We search 8 crystals that contain scandium for an elastic constant C12 of 79.7 GPa, within 4.0 GPa, calculating one candidate at a time with WC in SIESTA.

We already know the formation energy of each candidate from previous calculations. The values are as follows.

| candidate | formation energy (eV/atom) |
|---|---|
| YScN2 (P4/mmm) | -2.1394 |
| ScGaO3 (R-3c) | -2.7173 |
| ScNbB4 (P6/mmm) | -0.9877 |
| ScInN2 (P4/mmm) | -1.0892 |
| ScInCu2O4 (P-3m1) | -1.8539 |
| Sc2GaN3 (I4/mmm) | -1.6588 |
| Sc3TiN4 (Pm-3m) | -2.3353 |
| ScAlO3 (R-3) | -3.4065 |

Among crystals that contain scandium, a higher formation energy mostly goes with a lower elastic constant C12, according to earlier results. This guides our next pick.

For ScNbB4, our first candidate, the elastic constant C12 is 58.3 GPa.

We need a higher value, so we choose Sc2GaN3, with a lower formation energy of -1.6588 eV/atom. Its result is 65.2 GPa.

The result falls short, so we pick ScInCu2O4, whose formation energy is lower at -1.8539 eV/atom. We obtain 75.2 GPa.

We fit a straight line to the last two results and read off a formation energy of about -1.9417 eV/atom. Next is YScN2, whose formation energy of -2.1394 eV/atom is closest. It gives 77.1 GPa.

This is the crystal we are looking for, so the search stops here.